The aim is to find the pressure at which PbS (CsCl type) has a mean nearest-neighbour distance of 3.08 Å, within 0.01 Å. Each run is a PBEsol calculation in VASP 6.6.1. Runs are possible at 0, 1.5, 3 and 6 GPa only.

A first calculation at 0 GPa yields 3.10 Å.

Because pressure usually brings the atoms closer together, a value that is too high calls for a move toward 1.5 GPa. That run gives 3.08 Å.

This matches the target within tolerance. Two runs in total.